### A target minimum direct gap: choosing among crystals of space group Pmmn

Which of 10 crystals of space group Pmmn has a minimum direct gap of 1.624 eV, within 0.060 eV? We calculate the minimum direct gap for one candidate at a time, with LDA in SIESTA. Here is the mean nearest-neighbour distance of each candidate, as found in earlier calculations.

<table>
<tr><th>candidate</th><th>mean nearest-neighbour distance (Å)</th></tr>
<tr><td>Nb2O5</td><td>1.871</td></tr>
<tr><td>ZrBrN</td><td>2.324</td></tr>
<tr><td>WMoS4</td><td>2.390</td></tr>
<tr><td>MgPbS2</td><td>2.649</td></tr>
<tr><td>WMoTe4</td><td>2.718</td></tr>
<tr><td>Ta2O5</td><td>1.912</td></tr>
<tr><td>ZrIN</td><td>2.394</td></tr>
<tr><td>WMoSe4</td><td>2.529</td></tr>
<tr><td>CdPbS2</td><td>2.708</td></tr>
<tr><td>ZnPbS2</td><td>2.557</td></tr>
</table>

In earlier results for crystals of space group Pmmn, the minimum direct gap mostly falls as the mean nearest-neighbour distance rises, so a larger mean nearest-neighbour distance points to a smaller minimum direct gap. This guides our choice.

The first candidate is WMoSe4, with a minimum direct gap of 1.152 eV.

That is too low, so the next crystal should have a smaller mean nearest-neighbour distance: ZrBrN, with 2.324 Å. It gives 1.641 eV.

That is close enough to the target of 1.624 eV, so this crystal is the answer.